# Screening crystals with the Heusler structure for a target maximum zone-centre phonon frequency without LO shift

The 11 crystals with the Heusler structure are searched for a maximum zone-centre phonon frequency without LO shift of 246.4 cm⁻¹, within 7.0 cm⁻¹, by calculating one candidate at a time with PET-MAD-S 1.6 in UPET.

Already known for all candidates is the mean atomic mass:

| candidate | mean atomic mass (u) |
|---|---|
| LuInCu2 | 104.22 |
| TiTaNb2 | 103.66 |
| TiTaMo2 | 105.18 |
| Ag2PdSn | 110.22 |
| CuAu2Bi | 166.62 |
| TiTaCu2 | 88.98 |
| ScAg2Au | 114.42 |
| TaNb2W | 137.65 |
| Li2MgSn | 39.22 |
| Li2CuBi | 71.60 |
| AgRu2W | 123.46 |

In earlier results for crystals with the Heusler structure, the maximum zone-centre phonon frequency without LO shift is mostly lower where the mean atomic mass is higher. Candidates are chosen accordingly.

Starting with Li2MgSn gives 348.2 cm⁻¹.

Since the value is too high, the search moves to a higher mean atomic mass: TiTaCu2 (88.98 u), giving 226.3 cm⁻¹.

A linear estimate from the last two results places the target near a mean atomic mass of 80.78 u. The closest remaining candidate is Li2CuBi, at 71.60 u, giving 332.2 cm⁻¹.

Mean atomic mass of the wanted crystal, as inferred from the results and the search rule: between 71.60 u and 88.98 u. No untried candidate lies in this range, so the search stops here. The closest value, 226.3 cm⁻¹, belongs to TiTaCu2.